At which pressure does the lattice parameter c of NiAuSi4 (P4/mmm) reach 6.1855 Å, within 0.0020 Å? This was determined with PBE calculations in VASP. Runs are restricted to 0, 1.5, 3, 4.5 and 6 GPa.

The first run, at 1.5 GPa, gives 6.1952 Å. The value obtained so far is too high. Since pressure usually shortens the lattice parameters, the next run uses 3 GPa, which gives 6.1852 Å. The result meets the target of 6.1855 Å within the tolerance, which ends the search.